A search among crystals that contain silver for a given phonon-limited resistivity at 300 K

The task is to find, among 14 crystals that contain silver, one with a phonon-limited resistivity at 300 K of 6 μΩ cm ± 1 μΩ cm. Candidates are calculated one by one with PBEsol in the unnamed code. Earlier calculations provide the Drude plasma energy of every candidate. The table shows them.

| candidate | Drude plasma energy (eV) |
|---|---|
| Ag5Sn (C2) | 6.3 |
| Al3Ag (P-3m1) | 9.2 |
| In2Ag (P4/mmm) | 7.4 |
| AgO (P4_2/mmc) | 3.4 |
| AgPt2Ru (P3m1) | 5.4 |
| TiAgIr2 (P4/mmm) | 4.3 |
| Ag2RhIr (P3m1) | 5.7 |
| NiAgSn2 (P-3m1) | 6.4 |
| AgPdSn2 (P-3m1) | 7.0 |
| CuAg2 (I4/mmm) | 8.7 |
| AlCuAg (half-Heusler) | 9.2 |
| AlNiAg (I4mm) | 6.6 |
| Al3Co2Ag (P4/mmm) | 4.4 |
| Al3Ag (P4/mmm) | 9.4 |

Among crystals that contain silver, those with a higher Drude plasma energy mostly have a lower phonon-limited resistivity at 300 K. Earlier results show this. The search uses it. The search starts with AgO. The result is 78 μΩ cm. The result lies above the target. Next is Al3Ag (P4/mmm), with a higher Drude plasma energy of 9.4 eV. It gives 4 μΩ cm. The result lies below the target. Next is Al3Ag (P-3m1), with a lower Drude plasma energy of 9.2 eV. It gives 6 μΩ cm. Its value meets the target of 6 μΩ cm. This is the crystal that was looked for.